## Adjusting biaxial strain in the (001) plane to reach a chosen in-plane stress in TiSiO4 (Cmmm)

Goal: an in-plane stress of 4.609 GPa (within 0.900 GPa) for TiSiO4 (Cmmm), to be reached by adjusting the biaxial strain in the (001) plane. All runs used MACE-MPA-0+D3(BJ) in MACE. The runs were limited to -2, -1, +1 and +2 %. No other settings were possible.

The first run, at +2 %, gave 8.154 GPa. Result too high. Because more stretching needs more tensile stress, the search moved to +1 %, which returned 4.290 GPa. Target reached at +1 % with 4.290 GPa, after two runs. Interpolating between runs, exactly 4.609 GPa would have been reached at about +1.08 %.